We look for the pressure that brings the effective electron mass of RuO4 (P-43n) to 2.141 mₑ, to within 0.010 mₑ, calculating with r2SCAN+D3(BJ) in VASP. The settings available for the runs were 0, 0.5, 1 and 2 GPa, and no others.

The search begins at 0 GPa, with a result of 2.250 mₑ. Our first run used the outermost setting there is, and the value it gave is too high. That leaves just one side to explore, so we move on to 0.5 GPa, which yields 2.175 mₑ. The direction was right, the step too small. At 2 GPa, further on, the result is 2.038 mₑ. Drawing a straight line through the last two results, we expect the target at about 0.87 GPa. The nearest setting we can use is 1 GPa. It gives 2.120 mₑ. Between the neighbouring settings 0.5 GPa and 1 GPa, the result passes from one side of 2.141 mₑ to the other, yet neither value is within the tolerance. We therefore keep 1 GPa, which gives 2.120 mₑ. A straight line through the two results suggests that the target would be met at about 0.81 GPa.